Among 12 crystals that contain silver, which reaches a maximum zone-centre phonon frequency without LO shift of 770.6 cm⁻¹ to within 20.0 cm⁻¹? Calculations with MACE at the MACE-MPA-0 level, one crystal at a time, decide it. Earlier calculations give the volume per atom of each candidate:

| candidate | volume per atom (Å³) |
|---|---|
| Al6CoAg (P-6m2) | 15.862 |
| CuAg2Sn (Pm) | 17.818 |
| Ag3Pd3Sn2 (Pmm2) | 17.790 |
| AlAg2BS4 (I-4) | 19.026 |
| Co5CuAg6 (P3m1) | 14.811 |
| Ag3PO4 (P-43n) | 14.362 |
| Ca2Ag2SbAs (Pmm2) | 25.045 |
| Al2NiAg (R3m) | 15.049 |
| GaAgAsCl (I2_12_12_1) | 27.254 |
| Zr2AlAgO6 (P4/mmm) | 13.739 |
| CoAgSi2As2 (R3m) | 17.120 |
| Al2CoAg (P3m1) | 14.882 |

The choice is guided by earlier results for crystals that contain silver: where the volume per atom is larger, the maximum zone-centre phonon frequency without LO shift is mostly lower.

The search begins with Al2CoAg, at 291.7 cm⁻¹.

Since the value is too low, we pick Zr2AlAgO6 with its smaller volume per atom (13.739 Å³) and obtain 779.3 cm⁻¹.

The target, 770.6 cm⁻¹, is met within tolerance, so the search ends with this crystal after two runs.